# Search among crystals that contain arsenic for a given effective hole mass

The search covers 12 crystals that contain arsenic and looks for an effective hole mass of 0.067 mₑ within 0.008 mₑ. Each candidate is calculated in turn with PBE+D3 in CP2K. Before these calculations, each structure was relaxed with PBE. Each candidate's band gap, as obtained in earlier calculations, is given here.

| candidate | band gap (eV) |
|---|---|
| Al2Ga2Sb3As (C2) | 0.3 |
| Al4SbAsP2 (Cm) | 0.8 |
| Al6GaAs6N (Imm2) | 1.0 |
| Al4As3P (Pc) | 1.5 |
| Al6GaAs6P (Imm2) | 1.4 |
| AlGa2SbAs2 (Cm) | 0.3 |
| Al4AsP3 (R3m) | 1.4 |
| Ga3BAs4 (P-43m) | 0.5 |
| Al5As4P (R3m) | 1.6 |
| Al2Ga2InAs5 (Cm) | 0.5 |
| LiGaAsI (R3m) | 0.7 |
| AlInBAs2P (C222_1) | 0.5 |

In earlier results on crystals that contain arsenic, band gaps and effective hole masses mostly rise together, a larger band gap going with a larger effective hole mass. The search relies on this.

The first candidate is Al5As4P, with an effective hole mass of 0.262 mₑ. This is too high, so the next candidate has a smaller band gap: Al2Ga2InAs5, with 0.5 eV. It gives 0.094 mₑ. Next, with a smaller band gap: Al2Ga2Sb3As (0.3 eV), giving 0.068 mₑ. The crystal therefore meets the target 0.067 mₑ, which completes the search.